The study seeks the biaxial strain in the (001) plane at which Ga2O3 (C2/m) has a minimum direct gap of 3.348 eV, within 0.030 eV. We run HSE06@PBE in GPAW to find it. A relaxation with r2SCAN precedes these calculations and fixes the structures. Runs are available at 0, +1.2, +2.4 and +3.6 % and at no other setting.

The search begins at 0 %, which gives 4.013 eV.

The opening run at the edge of the range returns a value above the target. That leaves settings on one side only, and +1.2 % comes next, with a result of 3.824 eV.

A straight line through the last two runs reaches the target at about +4.2 %. The nearest available setting, +3.6 %, gives 3.369 eV.

The result lies within the tolerance, which ends the search after three runs.

The table below lists every run described above, in the order we carry them out.

```
strain (%)  minimum direct gap (eV)
0                             4.013
1.2                           3.824
3.6                           3.369
```